Here the question is at which biaxial strain in the (001) plane the mean nearest-neighbour distance of Fe2Co2NiPd3 (P2/m) comes to 2.5779 Å (within 0.0009 Å). Calculations with PET-OMat-S in UPET provide the answer. Runs are available at -1.6, -0.8, 0, +0.8 and +1.6 % and at no other settings.

At 0 %, the starting point, the result is 2.5740 Å. The value so far is too low. Since stretching a crystal usually moves its atoms apart, the next run moved to +1.6 %, which gave 2.5798 Å. From a straight line through the last pair of results, the target should be reached near +1.08 %. The nearest setting available to us is +0.8 %, and it yields 2.5775 Å. The value 2.5775 Å at +0.8 % is close enough to 2.5779 Å, which completes the search in three runs.